The aim here is to find the biaxial strain in the (0001) plane at which the maximum zone-centre phonon frequency without LO shift of Zn2SeS (P3m1) reaches 445.61 cm⁻¹ within 0.60 cm⁻¹, using Stillinger-Weber calculations in LAMMPS. Runs are available at -0.8, 0, +0.8 and +1.6 % and at no other settings, which means the setting in question can only be one of these.

A first calculation at +1.6 % yields 437.38 cm⁻¹. The first run sat at one end of the available settings, and its value came out too low. That left settings on one side only, so the search moved to +0.8 %, which gave 441.63 cm⁻¹. From a straight line through the last two runs, the target should be reached at about +0.05 %. The next run is therefore made at 0 %, the nearest setting available, and gives 445.19 cm⁻¹. The target of 445.61 cm⁻¹ is reached at 0 %, which gives 445.19 cm⁻¹, after three runs.